This part of the data set asks at which pressure the mean nearest-neighbour distance of LiCuAgS2 (I-4m2) reaches 2.4091 Å, within 0.0030 Å. The answer comes from calculations with PBEsol in VASP 6.6.1. The data set contains runs for 0, 2, 4 and 8 GPa, and for no other settings.

Starting at 0 GPa, the calculation gives 2.4404 Å. The current value is too high, and pressure usually brings the atoms closer together. The search therefore moves to 4 GPa, which gives 2.4073 Å. This meets the target of 2.4091 Å within the tolerance. The search took two runs in total.